The task is to locate the strain along [100] under uniaxial stress for which the volume per atom of In2Sn5 (C2/m) equals 28.105 Å³, with a tolerance of 0.002 Å³. All runs use PBE in VASP. Calculations are available only at -1, 0, +1 and +2 %, so the question can be answered only for these settings.

Starting at +1 %, the calculation returns 28.139 Å³. Given that stretching a crystal usually gives it more volume, and that the present value is too high, the setting 0 % follows. Its result is 28.109 Å³. Further along in the same direction, at -1 %, the calculation gives 28.105 Å³, as the previous step was too short. With this value inside the tolerance, no further runs are needed.